Target: mean nearest-neighbour distance of HfTiO4 (I-4m2) equal to 1.9953 Å (tolerance 0.0020 Å). Varied: pressure. Method: PBE+U, SIESTA. The permitted settings are 0, 5, 10 and 15 GPa. No other values can be requested.

The search starts at 0 GPa, which gives 2.0136 Å. Value so far: too high. Physically, pressure usually brings the atoms closer together. The search therefore moves to 10 GPa, with the result 1.9802 Å. Fitting a straight line to the last two results puts the target near 5.5 GPa. The run at 5 GPa, the closest available setting, gives 1.9960 Å. This value meets the target within the tolerance, and the search is finished after three runs.